The goal is a band gap of 3.847 eV, within 0.100 eV, among 8 crystals of space group P-3m1 that contain fluorine. The candidates are calculated one by one with PW91 in SIESTA 5.4.2.

The table below collects the formation energy for every candidate, taken from earlier calculations.

| candidate | formation energy (eV/atom) |
|---|---|
| Na5LiF6 | -2.8915 |
| K5LiF6 | -2.8785 |
| Cs3Cd2PbF9 | -2.6585 |
| Rb2SnF6 | -2.8430 |
| Rb2ZrF6 | -3.7069 |
| Cs2ZrF6 | -3.7348 |
| LiAg5F6 | -1.3975 |
| Cs3CdPb2F9 | -2.6733 |

The choice is guided by a pattern seen in earlier results for crystals of space group P-3m1 that contain fluorine: a higher formation energy mostly comes with a smaller band gap.

The search begins with Cs2ZrF6, at 6.833 eV.

Because the result is too high, we choose Rb2SnF6 next, whose formation energy of -2.8430 eV/atom is higher. Its value is 4.809 eV.

From a straight line through the previous two points, the target should correspond to a formation energy near -2.4191 eV/atom. Cs3Cd2PbF9, with -2.6585 eV/atom, is the closest candidate left and comes out at 3.283 eV.

Fitting a straight line through the two most recent results gives a formation energy of about -2.7267 eV/atom, and the nearest remaining candidate, Cs3CdPb2F9 at -2.6733 eV/atom, yields 3.808 eV.

That matches the target of 3.847 eV closely enough, and this crystal is the one the search was after.